At what strain along [100] under uniaxial stress does the density of TlCu2Se2 (I4/mmm) come to 7.59 g/cm³, within 0.01 g/cm³? Calculations with r2SCAN in the unnamed code answer this. Values exist only at -1.5, 0, +1.5 and +3 %, with no intermediate settings.

The search starts at 0 %, with 7.64 g/cm³. The result is too high, and because stretching a crystal usually lowers its density, the correction points toward +3 %. The run there gives 7.54 g/cm³. By a straight line through the two latest runs, the target lies at about +1.5 %, so +1.5 % is next, giving 7.59 g/cm³. This meets the target within the tolerance and concludes the search.